For Li2SnF6 (P321), the share of Sn replaced by Si is varied until the formation energy reaches -2.874 eV/atom within 0.020 eV/atom. All runs use PBEsol in VASP 6.6.1. Calculations can be performed at 0, 33.3, 66.7 and 100 % only.

A first calculation at 100 % gives -3.171 eV/atom.

With the first run at an end of the range and its value too low, only one direction is left to explore. The workflow continues with 66.7 %: -3.025 eV/atom.

The linear estimate from the last two runs is about 32 %. The run at 33.3 %, the closest available setting, gives -2.880 eV/atom.

This is within the tolerance of the target, and the search ends after three runs.